This search varies the biaxial strain in the (001) plane for WMoO6 (Pm). The target band gap is 3.81 eV, within 0.03 eV. Each run is a calculation with PBE0@PBE in GPAW. These calculations start from structures relaxed with another method, rev-vdW-DF2. Only the settings -2, -1, 0, +1 and +2 % can be computed.

Start at 0 %. The run gives 3.64 eV. The result lies below the target. A second run at +1 % is needed to find the direction. It gives 3.81 eV. The result is close enough to the target. No further run is needed.